Which of 10 crystals of space group P-31m has a formation energy of -0.72 eV/atom, within 0.07 eV/atom? We calculate the formation energy with r2SCAN in VASP 6.6.1, one candidate at a time.

The table below gives the mean nearest-neighbour distance for each candidate, taken from earlier calculations.

| candidate | mean nearest-neighbour distance (Å) |
|---|---|
| Zr10AlSnPb6 | 2.93 |
| CaSb2O6 | 2.04 |
| SrGeTeS6 | 2.51 |
| BaSb2O6 | 2.08 |
| Zr10AlGaSn6 | 2.87 |
| HgSb2O6 | 2.04 |
| SrBi2S6 | 2.67 |
| LaCrTeO6 | 2.01 |
| SrSb2O6 | 2.06 |
| Mo2Si | 2.41 |

For crystals of space group P-31m, earlier results point to a simple trend: the mean nearest-neighbour distance and the formation energy tend to rise together, so a larger mean nearest-neighbour distance mostly means a higher formation energy. That trend guides our choice.

1. Starting with Zr10AlSnPb6, we find a formation energy of -0.47 eV/atom.
2. That is too high, so next we take a crystal with a smaller mean nearest-neighbour distance: Zr10AlGaSn6, whose mean nearest-neighbour distance is 2.87 Å. It gives -0.70 eV/atom.

So this crystal is the one we were searching for, and we can stop here.